**Pressure needed for a target band gap in In8SiGeO16 (P-1)**

Task: find the pressure at which the band gap of In8SiGeO16 (P-1) reaches 1.15 eV, within 0.01 eV. Calculations with PBEsol in VASP 6.6.1. Runs are available only at 0, 2, 4 and 6 GPa.

The first calculation, at 0 GPa, gives 1.07 eV. Result of the first run is below the target. That run already sat at the limit of the range, so the search can only move one way. 4 GPa gives 1.14 eV. This is within the tolerance around the target of 1.15 eV, so the search ends here after two runs.